Determination of the share of In replaced by Ga at which In (I4/mmm) attains a prescribed mean nearest-neighbour distance

The task is to find the share of In replaced by Ga at which the mean nearest-neighbour distance of In (I4/mmm) reaches 2.8188 Å, within 0.0200 Å. This is answered by calculations with PBEsol in the unnamed plane-wave code. Calculations can be carried out only at the following settings: 0, 37.5, 50, 87.5 and 100 %.

A first run is made at 50 %. It gives 3.0225 Å. The result lies above the target, and one run alone does not indicate the direction of change. A second run at 0 % gives 3.1887 Å. Since the last step went the wrong way, 87.5 %, on the opposite side, is tried next. The result is 2.8800 Å. The last step was in the right direction but not large enough, and the next run, at 100 %, gives 2.8236 Å. This is within the tolerance, and the search ends here.